The question was which of 8 crystals of four elements had an effective electron mass of 0.35 mₑ, within 0.03 mₑ. We calculated the effective electron mass one candidate at a time, with LDA in ABINIT 10.8.3. The table below gave the band gap for every candidate, taken from earlier calculations.

| candidate | structure | band gap (eV) |
|---|---|---|
| Na2TaVO6 | R3 | 1.850 |
| AlInCu2Te4 | I-4 | 0.537 |
| Al2BAsP2 | I-4m2 | 0.531 |
| AlIn2AsP2 | I-4m2 | 0.903 |
| BaHf2PbO6 | I4mm | 3.457 |
| SrHf2PbO6 | Fm-3m | 3.184 |
| ZrTiGe2O6 | P4mm | 1.401 |
| MgTiBi2O6 | R3 | 2.596 |

Earlier results for crystals of four elements showed that those with a larger band gap mostly had a larger effective electron mass. We used that to guide the choice.

We started with BaHf2PbO6, which gave 0.40 mₑ. With the result above the target, we chose SrHf2PbO6, which had a smaller band gap at 3.184 eV, and got 0.36 mₑ. That matched the target of 0.35 mₑ, and the search ended after two runs.